Share of W replaced by Mo and the mean nearest-neighbour distance of WSeS (single layer)

GFN1-xTB calculations in tblite locate the share of W replaced by Mo that gives WSeS (single layer) a mean nearest-neighbour distance of 2.4593 Å, within 0.0010 Å. The setup permits calculations at 0, 25, 50, 75 and 100 % and at no other settings.

Starting at 0 %, the result is 2.4561 Å.

The first run takes the outermost setting and undershoots the target. With settings available on one side only, 25 % comes next and produces 2.4595 Å.

That result meets the tolerance, and the search ends after two runs.